Using Quantum ESPRESSO with PBEsol, the band gap is calculated for one candidate at a time, to find which of 10 crystals of three elements has a value of 2.3 eV, within 0.1 eV. The following table gives the mean atomic mass of all candidates, which is known beforehand.

| candidate | mean atomic mass (u) |
|---|---|
| K2PtI6 (P4/mnc) | 114.96 |
| Al2AsP (R-3m) | 39.96 |
| FeIr2Sn (Heusler) | 139.75 |
| Sr2Cl2O (Cmmm) | 52.43 |
| Ti2CuRh (P4/mmm) | 65.55 |
| InCu2Ag (F-43m) | 87.45 |
| MgSiO3 (R-3c) | 20.08 |
| BaPd2P2 (I4/mmm) | 82.42 |
| NaCaBr3 (cubic perovskite) | 60.56 |
| ZrTiO4 (P4/nbm) | 33.85 |

Earlier results for crystals of three elements show that those with a higher mean atomic mass mostly have a lower value of the band gap. This was used to guide the choice of candidates.

For the first candidate, MgSiO3, the calculated band gap is 3.7 eV. The result lies above the target, so Sr2Cl2O is tried next, as its mean atomic mass is higher (52.43 u). It gives 3.4 eV. The value is too high. The next choice is therefore BaPd2P2, which has a higher mean atomic mass of 82.42 u, and its result is 0.0 eV. A straight line through the two latest results points to a mean atomic mass near 62.13 u. The remaining candidate closest to this is NaCaBr3 (60.56 u). The calculation yields 3.1 eV. A linear estimate points to a mean atomic mass of about 66.20 u. Among the remaining crystals, Ti2CuRh is closest (65.55 u). For it, 0.0 eV is found. Since no untried candidate has a mean atomic mass between 60.56 u and 65.55 u, which is where the results and the search rule place the wanted crystal, the search ends without a result. NaCaBr3 came closest, with 3.1 eV.